Among 12 crystals that contain magnesium, I search for a formation energy of -1.134 eV/atom within 0.100 eV/atom, using PBEsol in VASP for one candidate after another. For each candidate, the volume per atom is available from earlier calculations:

| candidate | structure | volume per atom (Å³) |
|---|---|---|
| RbMg2TlF6 | P4/mmm | 13.399 |
| MgInBr3 | Pnma | 27.710 |
| MgGeAs2 | Pna2_1 | 24.713 |
| Y2MgNiAg | Cmmm | 21.482 |
| MgZnCdO3 | Imm2 | 13.193 |
| MgZn2S3 | Pmn2_1 | 20.275 |
| Mg3ZnSe4 | P-6m2 | 23.779 |
| MgZn3S4 | R3m | 20.034 |
| MgAl4CoO8 | F-43m | 9.477 |
| Y3Mg2Tl | P-3m1 | 26.171 |
| MgSeO | R3m | 16.182 |
| MgZnCdO3 | Cmc2_1 | 13.085 |

In earlier results for crystals that contain magnesium, the formation energy mostly rises with the volume per atom, so a larger volume per atom points to a higher formation energy. I picked candidates on that basis.

For MgZn3S4, the first candidate, I get -0.952 eV/atom.

Since the value is above the target, I choose MgSeO, whose volume per atom is smaller at 16.182 Å³. Its result is -1.178 eV/atom.

So this crystal is the one I was looking for, found after two runs.